**Crystals of space group I4_1md screened for a target elastic constant C33**

The question addressed here is which of 8 crystals of space group I4_1md reaches an elastic constant C33 of 196 GPa, with a tolerance of 20 GPa. It is answered by calculating the elastic constant C33 with PBEsol in the unnamed plane-wave code, candidate by candidate.

Previous calculations give the following values of the mean nearest-neighbour distance for the candidates.

```
candidate,mean nearest-neighbour distance (Å)
LaIrGe,2.66
MoSnO4,2.02
NbP,2.52
ZrNbCN,2.22
InIrO4,1.95
TiNbCN,2.13
HfNbCN,2.21
In2TeS2,2.52
```

For crystals of space group I4_1md, previous results show a tendency for the elastic constant C33 to be lower where the mean nearest-neighbour distance is larger. This is used to guide the search.

The search begins with NbP, for which the calculated elastic constant C33 is 278 GPa.

Too high, so LaIrGe is tried next, with a larger mean nearest-neighbour distance of 2.66 Å. Its result is 198 GPa.

This is close enough to the target of 196 GPa, and the search concludes with this crystal after two runs.